Here we search for the pressure that gives InS (Pnnm) a density of 5.73 g/cm³, to within 0.02 g/cm³. The calculations are done with PBEsol, using VASP 6.6.1. The settings available to us are limited to 0, 1, 2 and 3 GPa, so the search has to stay within these values.

As a starting point we choose 1 GPa, and the calculation gives 5.46 g/cm³. Let us use what we know from physics. The current value is too low, and pressure raises the density. That points us toward 3 GPa, and the calculation gives 5.73 g/cm³. That result lies within the tolerance, and we can stop here. The search took two runs.